The question is which of 12 crystals of space group R3m has a minimum optical phonon frequency of 71.7 cm⁻¹, within 4.0 cm⁻¹. We calculate the minimum optical phonon frequency with PET-OMat-S in UPET, one candidate at a time.

We start from the bulk modulus of each candidate, which earlier calculations provide:

\begin{tabular}{lr}
\hline
candidate & bulk modulus (GPa) \\
\hline
Al5NiCu & 98.9 \\
Al4PN3 & 140.4 \\
AlGa6As4P3 & 66.5 \\
Ti4CrFe2Ni & 167.6 \\
AlB4P4N & 154.6 \\
CoCuTeSe & 83.4 \\
ZnAl3C3 & 147.3 \\
Mg2Zn5CdSe8 & 50.5 \\
InB4PN4 & 205.0 \\
Zn2AuPtGe2 & 92.7 \\
Y3Sc2Al2N7 & 178.1 \\
CdSiTeC & 44.4 \\
\hline
\end{tabular}

Among crystals of space group R3m, a higher bulk modulus has mostly gone together with a higher minimum optical phonon frequency in earlier results. That trend helps decide which candidate to try next.

1. A first run for AlB4P4N yields 126.2 cm⁻¹.
2. The target lies lower, so we went to a crystal with a lower bulk modulus: CoCuTeSe, at 83.4 GPa, which gives 73.5 cm⁻¹.

This is within the tolerance, so this crystal is the one sought.